Using PBE+D3(BJ) in SIESTA, we calculate the maximum zone-centre phonon frequency without LO shift of 11 crystals that contain gallium one by one until one reaches 296.2 cm⁻¹ within 9.0 cm⁻¹.

The table lists the bulk modulus of each candidate as obtained in earlier calculations.

| candidate | bulk modulus (GPa) |
|---|---|
| GaP (zinc blende) | 86.19 |
| Ga4SbAsP2 (P-42m) | 66.36 |
| AlGaIn2O6 (P-6m2) | 172.54 |
| Ga2InSbAs2 (P3m1) | 52.66 |
| AlGa2In2Sb5 (Imm2) | 45.79 |
| AlGa3In2Sb6 (P3m1) | 46.91 |
| GaIn4Sb3P2 (R3m) | 51.47 |
| GaAs (zinc blende) | 64.54 |
| Ga2TeSe (P-6m2) | 33.63 |
| GaInAsN (I2_12_12_1) | 85.75 |
| Ga2TeSe (P-3m1) | 32.10 |

Earlier results for crystals that contain gallium show that those with a higher bulk modulus mostly have a higher maximum zone-centre phonon frequency without LO shift. This guides the choice.

1. Run 1, AlGa2In2Sb5: 310.8 cm⁻¹.
2. Above target. The next candidate, Ga2TeSe (P-6m2), has a lower bulk modulus of 33.63 GPa and gives 293.7 cm⁻¹.

This crystal fits the target within tolerance, so the search stops here.